# Selecting one of the crystals that contain magnesium by its formation energy

Which of the 11 crystals that contain magnesium has a formation energy within 0.1000 eV/atom of -3.3127 eV/atom? I calculated the candidates in turn with PBEsol, using VASP. Listed here is the volume per atom of each candidate, as obtained in earlier calculations.

```
candidate	structure	volume per atom (Å³)
La4MgP4O	P-43m	23.82
MgSe	rock salt	20.21
Mg3Zn2BeCd2S8	Cmm2	20.96
Mg3FeO4	Pm-3m	9.42
MgHfO3	C2/m	12.35
Mg2ZnCuS4	P4mm	16.15
Mg2ZrHf2TiO10	Cm	12.71
MgNbO3	cubic perovskite	12.39
Mg3Ni	Cu3Au type	17.25
Mg3Cd3As4	P-42m	24.30
Mg3Cd3TeS5	P3m1	25.04
```

The choice of the next candidate is guided by earlier results for crystals that contain magnesium, in which a larger volume per atom mostly coincided with a higher formation energy.

The first candidate is Mg3Cd3TeS5, with a calculated formation energy of -0.9413 eV/atom. That is too high, so the next candidate should have a smaller volume per atom: Mg2ZrHf2TiO10, at 12.71 Å³. It gave -3.3129 eV/atom. That matches the target of -3.3127 eV/atom, so this crystal is the one looked for.